## Tuning the band gap of YAlO3 (R32) by pressure

We search for the pressure that brings the band gap of YAlO3 (R32) to 5.990 eV ± 0.005 eV, using HSE06 in the unnamed code. Structure relaxation had been done beforehand with PBEsol. Only 0, 2, 4, 6 and 8 GPa can be used as settings for the runs.

At 6 GPa, the first calculation yields 6.013 eV. This is too high, and one run does not show which way to go. A second run at 4 GPa gives 5.992 eV. This is within the tolerance, so the search ends after two runs.